### Finding a crystal with the wanted mean nearest-neighbour distance among crystals that contain zirconium

We search 14 crystals that contain zirconium for one with a mean nearest-neighbour distance of 2.90 Å, within 0.03 Å, and calculate each candidate in turn with r2SCAN in the unnamed plane-wave code. The following table gives the mean atomic mass, known in advance, for each candidate.

| candidate | structure | mean atomic mass (u) |
|---|---|---|
| ZrSiO4 | I4_1/amd | 30.6 |
| ZrWC2 | R-3m | 74.8 |
| ZrP2S6 | P4_2/m | 38.4 |
| Zr3Ta2MoC6 | P3m1 | 67.0 |
| Zr3HfCN3 | Amm2 | 63.3 |
| ZrSiGe4Sn2 | Pm | 80.9 |
| SrZrO2 | R3m | 52.7 |
| Zr3TeS2 | R32 | 77.6 |
| ZrW3N4 | Pm-3m | 87.3 |
| ZrHfCN | P4/mmm | 73.9 |
| ZrTi3N4O2 | Amm2 | 32.3 |
| Zr5Se4 | I4/m | 85.8 |
| Zr3Mo2 | R-3m | 93.1 |
| Zr2CuSb3 | P-4m2 | 101.9 |

We choose candidates using a trend from earlier results for crystals that contain zirconium: where the mean atomic mass is higher, the mean nearest-neighbour distance is mostly larger. We begin with ZrTi3N4O2 and obtain a mean nearest-neighbour distance of 1.90 Å. This is too low, so we move to a crystal with a higher mean atomic mass: Zr3Mo2, with 93.1 u. It gives 2.76 Å. We need a higher result, so we take Zr2CuSb3, with a higher mean atomic mass of 101.9 u. The calculation gives 2.89 Å. That makes this crystal the one we want, and we stop here.